Calculations at the PET-MAD-S 1.6 level with UPET 0.3.1 were used to find the strain along [001] under uniaxial stress for which the volume per atom of Ta5Nb (P2/m) equals 18.27 Å³ to within 0.01 Å³. Runs can be performed only at the settings -2.4, -1.2, 0, +1.2 and +2.4 %, and no intermediate values are accessible.

The first calculation, performed at 0 %, yielded 18.18 Å³. The value obtained so far was too low. Since stretching a crystal usually gives it more volume, the search moved to +2.4 %, which gave 18.27 Å³. This is within the tolerance, and the search was therefore ended.